Among 11 crystals that contain phosphorus, we look for one whose formation energy equals -2.52 eV/atom to within 0.07 eV/atom. The formation energy is calculated with MACE-MPA-0+D3(BJ) in MACE, one candidate after another. The table below gives the volume per atom of every candidate, taken from earlier calculations.

```
candidate          volume per atom (Å³)
Ga2In8As8PN (C2)                 25.602
P8TeSe11 (P1)                    25.366
Al3P2N (P3m1)                    16.669
Mg2PBr (P-6m2)                   23.706
GaIn3P4 (P-43m)                  24.473
Al4Ga2As3P3 (Pm)                 21.442
Al2In2Bi3P (Pmm2)                31.110
In6SbAs2P3 (Cm)                  28.034
CdAgPO4 (Cmcm)                   12.719
In3AsP2 (Cc)                     26.746
SiP2O7 (P6_3/m)                  11.682
```

Among crystals that contain phosphorus, a larger volume per atom has mostly gone together with a higher formation energy in earlier results. We use this trend to decide which candidate to try next.

Our first choice is P8TeSe11, for which we obtain 0.03 eV/atom. Since the result is too high, CdAgPO4 comes next. Its volume per atom of 12.719 Å³ is smaller. The calculation gives -1.70 eV/atom. This is too high, so a crystal with a smaller volume per atom is chosen next: SiP2O7, with a volume per atom of 11.682 Å³. It gives -2.52 eV/atom. The result lies close enough to the target of -2.52 eV/atom, and this crystal is therefore the one sought.